Finding the biaxial strain in the (0001) plane that gives ZrHfSeC (R3m) a target mean nearest-neighbour distance

Which biaxial strain in the (0001) plane brings the mean nearest-neighbour distance of ZrHfSeC (R3m) to 2.4288 Å, within 0.0030 Å? PBEsol calculations in VASP give the answer. Calculations can be done at -2.4, -1.2, 0, +1.2 and +2.4 % and at no other settings.

First run at -1.2 %: 2.3977 Å. Stretching a crystal usually moves its atoms apart. With the current value too low, the next setting is 0 %, which yields 2.4102 Å. The step helped but was too small, so +2.4 % is tried next and gives 2.4368 Å. A straight line through the last two runs reaches the target at about +1.7 %. The nearest available setting, +1.2 %, gives 2.4233 Å. The results for +1.2 % and +2.4 % lie on either side of the target 2.4288 Å, but neither is within tolerance. The closest is +1.2 % at 2.4233 Å. A straight line between the two results reaches the target at about +1.7 %.